The aim was to identify the share of In replaced by Sc at which InN (rock salt) has a Young's modulus of 350 GPa, within 6 GPa. To this end, r2SCAN calculations were carried out with VASP 6.6.1. Runs can be performed only at the settings 0, 25, 50, 75 and 100 %, and no intermediate values are accessible.

The search was started at 100 %, where 398 GPa was found. The first run sat at the edge of the available settings and exceeded the target. The search therefore moved inward to 75 %, where the result was 350 GPa. Agreement within the tolerance was thereby reached after two runs, and the search was ended.